The aim is to find, among 12 crystals of four elements, one with a minimum direct gap of 2.54 eV within 0.10 eV. Candidates are calculated one after the other with HSE06@PBE in GPAW. The geometries were taken from an earlier relaxation with PBE. The mean atomic mass of each candidate is already known and is listed below.

```
candidate,structure,mean atomic mass (u)
Ca2MgCdO4,P3m1,35.1
Cs2YAgCl6,Fm-3m,67.5
Li3AgBrCl3,I4mm,39.4
Rb4PdPtF12,R-3m,48.4
Li2ZnSnS4,I-42m,40.8
Na2TaAsO6,R-3,39.8
NaBiP2Se6,P2_1,76.8
Mg3CdHg2Te6,Pm,112.7
Mg4SiSnO8,F-43m,26.6
SrAgSeCl,P4/nmm,77.5
Zr2PtSnS8,C2/m,62.7
Al5GaAs4P2,Cm,47.2
```

For crystals of four elements, earlier results indicate that the minimum direct gap is mostly smaller where the mean atomic mass is higher. The choice of candidates follows this.

For the first candidate, Na2TaAsO6, the minimum direct gap comes out as 4.20 eV. This is too high, so a crystal with a higher mean atomic mass is next: Cs2YAgCl6, with a mean atomic mass of 67.5 u. It gives 5.85 eV. Against the rule of thumb, the value for Cs2YAgCl6 departs from the target. The mean atomic mass is therefore only a partial guide, and the search continues. Being above the target, this calls for a higher mean atomic mass. SrAgSeCl, at 77.5 u, gives 1.97 eV. From a straight line through the two latest results, the target corresponds to a mean atomic mass of roughly 76.0 u. Among the remaining crystals, NaBiP2Se6 (76.8 u) is closest. Its result is 2.59 eV. The search ends with NaBiP2Se6, whose value of 2.59 eV meets the target after four runs.